# Search for a substitution energy target among germanium-doped crystals

Target: substitution energy = 1.355 eV ± 0.090 eV. Candidates: 8 germanium-doped crystals. Method: MACE-MPA-0 in MACE, one candidate per run. Known distance to the site's neighbours of the candidates (earlier calculations):

\begin{tabular}{lrrr}
\hline
candidate & crystal structure & defect & mean distance to neighbours (Å) \\
\hline
GaAlAs2 & Cm & Ge-doped, cell of 24 atoms & 2.473 \\
Nb6As5P & C2 & Ge-doped, cell of 36 atoms & 2.635 \\
TiAl & P4/mmm & Ge-doped, cell of 32 atoms & 2.827 \\
In2Si2O7 & Fd-3m & Ge-doped, cell of 44 atoms & 1.912 \\
ZnGa2SiAs4 & I-42m & Ge-doped, cell of 40 atoms & 2.496 \\
Co3Sn2S2 & R-3m & Ge-doped, cell of 28 atoms & 2.574 \\
BeTe & zinc blende & Ge-doped, cell of 54 atoms & 2.431 \\
AlGa2In3N6 & Cm & Ge-doped, cell of 36 atoms & 1.921 \\
\hline
\end{tabular}

Among germanium-doped crystals, a larger distance to the site's neighbours has in earlier results mostly gone with a lower substitution energy. The choice of candidates follows this rule.

The first run, on Ge-doped BeTe, yields 2.639 eV. Too high. Next: Ge-doped Nb6As5P, with a larger distance to the site's neighbours (2.635 Å). Result: 0.640 eV. From a straight line through the two latest results, the distance to the site's neighbours sought is about 2.562 Å, so Ge-doped Co3Sn2S2, whose distance to the site's neighbours of 2.574 Å is nearest among those remaining, is calculated next. It gives 0.422 eV. For Ge-doped Co3Sn2S2 the value departs from the target against the expected trend. Factors other than the distance to the site's neighbours evidently contribute, and the search proceeds. Since the value lies below the target, Ge-doped GaAlAs2 is chosen for its smaller distance to the site's neighbours of 2.473 Å. It yields 1.292 eV. The tolerance is met, and this crystal is the one looked for. The search took four runs.